# Searching over the biaxial strain in the (001) plane for a wanted band gap of Rb2KInF6 (Fm-3m)

At which biaxial strain in the (001) plane does the band gap of Rb2KInF6 (Fm-3m) reach 6.24 eV? We allow a tolerance of 0.01 eV and find the answer with r2SCAN calculations in GPAW 26.7.0. To answer this, we work with a short list of settings: 0, +1.2, +2.4 and +3.6 %. No other settings can be used for the runs.

The first run, at +1.2 %, gives 6.17 eV. This is too low. From one run alone we cannot tell which way to move, so a second run is made at +2.4 %. It gives 6.11 eV. A straight line through the last two runs reaches the target at about -0.2 %. The nearest setting available is 0 %, and it gives 6.24 eV. This is close enough to the target of 6.24 eV, so the search ends after three runs.